Screening films with (11-20) faces for a specified ionisation energy

Sought: one of 15 films with (11-20) faces with an ionisation energy of 5.31 eV, within 0.10 eV. Candidates are calculated one at a time with r2SCAN in the unnamed plane-wave code. Values of the band gap, taken from earlier calculations, are listed for all candidates.

| candidate | crystal structure | film | band gap (eV) |
|---|---|---|---|
| ZnCdSe2(11-20) | P3m1 | 8.2 Å | 2.22 |
| CdHgTeS(11-20) | R3m | 4.4 Å | 1.86 |
| Al8SiSnC4(11-20) | – | 7 Å, Sn at the surface | 0.25 |
| Sr2Au2AsP(11-20) | P-6m2 | 4.4 Å | 0.93 |
| Hf2CN4(11-20) | P-3m1 | 8.8 Å | 2.28 |
| MgS2(11-20) | R-3m | 21.9 Å | 1.39 |
| ScInO3(11-20) | R3c | 5.5 Å | 2.51 |
| Ga4SbAsP2(11-20) | R3m | 6.1 Å | 0.47 |
| Cs4CdAsP(11-20) | R3m | 6.2 Å | 0.69 |
| BaNiO3(11-20) | P6_3mc | 11.2 Å | 1.10 |
| KBiS2(11-20) | R-3m | 6.1 Å | 0.99 |
| Al3As2P(11-20) | P3m1 | 7.9 Å | 1.59 |
| ZrZnN2(11-20) | P3m1 | 8.2 Å | 2.49 |
| Y3AlN4(11-20) | R-3m | 8.3 Å | 0.88 |
| AlBPN(11-20) | P3m1 | 6.3 Å | 2.25 |

The choice is guided by earlier results for films with (11-20) faces: a larger band gap usually comes with a higher ionisation energy. For Sr2Au2AsP(11-20), the first candidate, the ionisation energy is 3.69 eV. The value lies below the target, so CdHgTeS(11-20) is chosen for its larger band gap, 1.86 eV. It yields 5.68 eV. Following a linear estimate, the target should lie at a band gap of about 1.69 eV. No remaining crystal is closer to this than Al3As2P(11-20), at 1.59 eV. Its result is 5.76 eV. The result for Al3As2P(11-20) moved away from the target, against the rule of thumb, so band gap is not all that counts. With the result too high, MgS2(11-20) is calculated next, as its band gap of 1.39 eV is smaller. The value obtained is 5.32 eV. That is close enough to the target, and this crystal is the one looked for.